# A search among crystals that contain beryllium for a prescribed density

From a pool of 12 crystals that contain beryllium, one candidate at a time is calculated with PBE in the unnamed code, with the goal of finding a density of 3.57 g/cm³ to within 0.20 g/cm³.

Each candidate is listed below together with its mean atomic mass, which is known beforehand.

```
candidate  structure  mean atomic mass (u)
BeH             Pnma                  5.01
Be2H       CdI2 type                  6.34
NbBe3As        Pm-3m                 38.97
K4BeCl3        Im-3m                 33.97
Zn2BeTeS2      P-6m2                 55.25
Be2SbCl         Cmmm                 43.81
Mg3BeTe4       P-43m                 74.04
BeH2          P4/mmm                  3.68
BeSb         WC type                 65.39
Be3Au2         P-3m1                 84.20
BeTe         WC type                 68.31
Be3S5          I-4m2                 23.42
```

The choice of candidates is guided by the observation, from earlier results for crystals that contain beryllium, that a higher mean atomic mass tends to coincide with a higher density.

1. K4BeCl3 is calculated first and gives 1.88 g/cm³.
2. With the value too low, a higher mean atomic mass is sought, and Zn2BeTeS2 (55.25 u) is selected. It returns 3.58 g/cm³.

As this matches the target within the tolerance, the crystal sought has been found and the search terminates.